### Selecting from crystals that contain manganese by mean nearest-neighbour distance

Using MACE-MPA-0 in MACE 0.3.16, candidates from 12 crystals that contain manganese are calculated one after another until one has a mean nearest-neighbour distance of 2.3789 Å, within 0.0100 Å.

The mean atomic mass of each candidate is already known:

```
candidate          mean atomic mass (u)
Mn3Fe3Sn2 (P-6m2)                    71
MnGaAgPt (F-43m)                    107
MnCdGeO4 (Imma)                      43
MnCoTeSe (P3m1)                      80
V2MnCoAs2 (R3m)                      61
MnCoAs (Pmm2)                        63
MnNiAuGe (F-43m)                     96
MnMoGe2 (P2_1)                       74
MnAlCo2 (P4/mmm)                     50
MnAlPt (P6_3/mmc)                    92
NbMn (R-3m)                          74
Mn2Ni5Pt (Cmmm)                      75
```

Guide for crystals that contain manganese, from earlier results: a higher mean atomic mass mostly comes with a larger mean nearest-neighbour distance.

The first candidate is MnNiAuGe. Its mean nearest-neighbour distance comes out at 2.6912 Å.

The result exceeds the target, so the search moves to a lower mean atomic mass: MnCoAs (63 u) yields 2.3828 Å.

This crystal is the one looked for, found after two runs.